# Finding the pressure that gives ZnAg2SnS4 (I-4) a set density

Unnamed-code calculations with r2SCAN guide the search. The target is a density of 5.07 g/cm³ for ZnAg2SnS4 (I-4), within 0.03 g/cm³. We vary the pressure. We restrict the search to the settings we can compute, which are 0, 2, 4 and 8 GPa.

The first run, at 0 GPa, gives 4.77 g/cm³. Physics points the way here: pressure raises the density. With the value too low, we pick 2 GPa. The result is 4.92 g/cm³. Fit a straight line to the last two points. It predicts the target at about 4.0 GPa. At 4 GPa, the nearest setting, we obtain 5.05 g/cm³. This lies within the tolerance of the target, so the search ends.